Which of 11 crystals of space group P4/mmm has a mean nearest-neighbour distance of 2.74 Å, within 0.04 Å? To find out, we calculate the mean nearest-neighbour distance with optB88-vdW in CP2K for one candidate after another.

The following table lists the known mean atomic mass of each candidate.

```
candidate  mean atomic mass (u)
WMoSe6                    94.20
TiAlPt2                  116.25
SnPbTe2                  145.28
PtW                      189.46
WMoS6                     59.02
ZnPt                     130.23
VWSi2Ge2                  72.70
Rb4SeS                    75.48
WMoO6                     46.97
TaNbC2                    74.47
Ti2TaNbC4                 52.20
```

For crystals of space group P4/mmm, earlier results suggest that a higher mean atomic mass usually comes with a larger mean nearest-neighbour distance, and the search follows this.

First we calculate WMoS6, which gives 2.33 Å. Too low. Moving to a higher mean atomic mass, the search takes WMoSe6, at 94.20 u, which returns 2.47 Å. A straight line through the two latest results meets the target at a mean atomic mass of about 162.05 u, so the next candidate is SnPbTe2, at 145.28 u. It yields 3.28 Å. The last two results, joined by a straight line, suggest a mean atomic mass of about 111.23 u. Among those left, TiAlPt2 (116.25 u) is closest. The result is 2.69 Å. Drawing a straight line through the last two results, we expect the target near a mean atomic mass of 118.71 u. ZnPt, with 130.23 u, is the nearest remaining candidate and gives 2.71 Å. So this is the crystal that was looked for, and no further candidates need to be checked.